The task: find the biaxial strain in the (0001) plane at which GaInSe2 (R3m) has a minimum direct gap of 0.331 eV, within 0.030 eV. We calculate with r2SCAN+D3(BJ) in GPAW. PBE+D3(BJ) supplies the relaxed structures on which these calculations rest. Here the calculation accepts only a few settings, namely 0, +1, +2 and +3 %.

The first run, at +3 %, gives 0.238 eV. Our first choice is the setting at one end of the range, and the result is too low. Only one side is left to search. We continue with +2 %, which gives 0.350 eV. This is within the tolerance, so the search stops here.